### Selecting among crystals of space group Pm by volume per atom

Among 10 crystals of space group Pm, the search looks for one with a volume per atom of 17.7 Å³, within 0.2 Å³. Each candidate is calculated separately with PBE+D3(BJ) in VASP 6.6.1. Each candidate's mean atomic mass is available in advance and appears in the table below.

```json
[
  {"candidate": "Ti2Ta2Se3S5", "mean atomic mass (u)": 71},
  {"candidate": "TaNbW2Se4S4", "mean atomic mass (u)": 90},
  {"candidate": "Mo2Te3Se", "mean atomic mass (u)": 109},
  {"candidate": "ZrTaTeS3", "mean atomic mass (u)": 83},
  {"candidate": "WMo3Se3S5", "mean atomic mass (u)": 72},
  {"candidate": "ReMoSe2S2", "mean atomic mass (u)": 84},
  {"candidate": "NbWS4", "mean atomic mass (u)": 67},
  {"candidate": "Cs2SnPbBr3Cl3", "mean atomic mass (u)": 94},
  {"candidate": "TiReSe2S2", "mean atomic mass (u)": 76},
  {"candidate": "WMoTeSe2S", "mean atomic mass (u)": 100}
]
```

In crystals of space group Pm, the volume per atom is mostly larger when the mean atomic mass is higher, as earlier results show. The search uses this trend to pick candidates.

1. The first run, for WMo3Se3S5, yields a volume per atom of 18.2 Å³.
2. Since the value is above the target, a crystal with a lower mean atomic mass is chosen next. This is Ti2Ta2Se3S5, at 71 u, and it gives 19.6 Å³.
3. The result for Ti2Ta2Se3S5 moved away from the target, against the rule of thumb, so mean atomic mass is not all that counts. The search continues. To lower the result, the search moves to a lower mean atomic mass, choosing NbWS4 (67 u). Its result is 17.8 Å³.

With this value inside the tolerance, the crystal is the one sought, and the workflow finishes after three runs.